## A target volume per atom among crystals of three elements

We want a crystal with a volume per atom of 17.78 Å³, to within 0.90 Å³, from a list of 15 crystals of three elements. The calculations, with PBE in VASP 6.6.1, go one candidate at a time.

The mean atomic mass of every candidate is already known and is listed in the table below.

```
candidate         mean atomic mass (u)
LuAl3N4 (P3m1)                   38.99
Cd2SeO (R-3m)                    79.95
Be3Te2S (I4/mmm)                 52.38
LiZnF3 (R-3c)                    25.86
DyMgF (P6_3/mmc)                 68.60
Tm3BF (P1)                      107.32
Li3ZrN2 (P-6m2)                  23.34
Pb3Te2Se (P-3m1)                159.30
HoAuF4 (I4mm)                    72.98
Sn2H3Br (P6/mmm)                 53.39
PrScO (P6_3mc)                   67.29
SiCN (Cmcm)                      18.03
SmZn3I2 (Cmmm)                  100.05
Rb3LuTe4 (Pm-3m)                117.72
Mn2B2S (P4/mmm)                  32.71
```

Previous results for crystals of three elements point to a pattern. Those with a higher mean atomic mass tend to have a larger volume per atom, and this pattern steers the search.

We start with Pb3Te2Se. Its volume per atom is 33.54 Å³. This is too high, so the next candidate should have a lower mean atomic mass: Cd2SeO, with 79.95 u. It gives 18.35 Å³. This result is within the tolerance, and so this crystal is the answer to the search.